# Ni3Sn4 (C2/m): setting the lattice parameter c by means of the pressure

Which pressure brings the lattice parameter c of Ni3Sn4 (C2/m) to 5.251 Å, within 0.004 Å, was established by successive PBE calculations with VASP. Only the settings 0, 1.5, 3 and 6 GPa can be examined, as the runs are restricted to these values.

A first run at 3 GPa produces 5.229 Å. It is known that pressure usually shortens the lattice parameters. As the result so far was too low, the search continued with 1.5 GPa, yielding 5.250 Å. This lies within the tolerance, and the search ended there.